### Target density of Mg3ZnTe4 (Cmmm) and the corresponding share of Te replaced by Se

A density of 4.96 g/cm³, within 0.03 g/cm³, was sought for Mg3ZnTe4 (Cmmm) by varying the share of Te replaced by Se. All runs were performed with PBEsol in VASP. Runs are restricted to the settings 0, 12.5, 50, 75 and 100 %.

The search was begun at 50 %, where 5.05 g/cm³ was obtained.

The result exceeds the target. Since one run cannot indicate the direction, a further run was made at 75 %, which yielded 4.89 g/cm³. The search was concluded without success. Neighbouring settings 50 % and 75 % give results on either side of 4.96 g/cm³, but outside the tolerance. A linear estimate puts the target at roughly 64 %, while the best available result is 4.89 g/cm³, for 75 %.